Sought: the biaxial strain in its plane at which the electron affinity of CdO (single layer) reaches 3.79 eV, within 0.04 eV. This is answered by calculations with rSCAN in GPAW 26.7.0. Only the settings -2.4, -1.2, +1.2 and +2.4 % can be used for runs.

First, -2.4 % is tried, giving 3.58 eV.
The result from the first run, made at one end of the settings, is too low. The search is thus confined to one side, and +1.2 % follows. The value obtained is 4.13 eV.
The last two runs, joined by a straight line, point to about -1.0 %. At -1.2 %, the nearest available, 3.78 eV is obtained.
The target of 3.79 eV is met within the tolerance. The search is complete after three runs.